At which strain along [111] under uniaxial stress does the volume per atom of TaCu3Se4 (P-43m) come to 22.17 Å³, to within 0.01 Å³? This is answered here by r2SCAN+D3(BJ) calculations using the unnamed code. Only the settings 0, +0.8, +1.6 and +2.4 % can be used for runs.

The initial run is carried out at +0.8 % and gives 22.09 Å³. The current value being too low, the next setting is taken on the side indicated by the fact that stretching a crystal usually gives it more volume. At +2.4 %, 22.26 Å³ is found. From a straight line through the two latest points, the target is expected at about +1.55 %. A run at +1.6 %, the nearest possible setting, gives 22.17 Å³. The result agrees with the target, 22.17 Å³, to within the tolerance. The search is therefore stopped.